# Screening crystals that contain arsenic for a prescribed effective hole mass

We search 14 crystals that contain arsenic for an effective hole mass of 0.057 mₑ, allowing a tolerance of 0.010 mₑ. Each candidate is treated individually with GPAW at the LDA level. For each candidate, the band gap has been determined in earlier calculations. These values are collected below.

```
candidate       structure  band gap (eV)
Al4SbAs3             Amm2           0.74
AlIn2As3             Imm2           0.34
Ba2TaAsO6           Fm-3m           2.23
Al4AsP3             P-43m           1.13
ZrRhAs       half-Heusler           1.36
Mg6SbAs3               Cm           0.59
Ba2Mg4BiAs3            Cm           0.57
Al3As2P              P3m1           1.24
Na2MgZnAs2          P-4m2           0.56
Al3Ga2As2P3            Cm           1.21
Al2InAsP2           I-4m2           1.38
Al3AsP2              P3m1           1.21
AlGa2In2As5            Cm           0.32
Al4As3P              Amm2           1.16
```

Among crystals that contain arsenic, previous calculations indicate that a larger band gap generally accompanies a larger effective hole mass, and the selection is made accordingly.

We begin with Ba2Mg4BiAs3, for which the effective hole mass comes out as 0.210 mₑ.

This result is too high, so a crystal with a smaller band gap is chosen next: AlGa2In2As5, with a band gap of 0.32 eV. It gives 0.060 mₑ.

This crystal is therefore the one sought, and the search ends after two runs.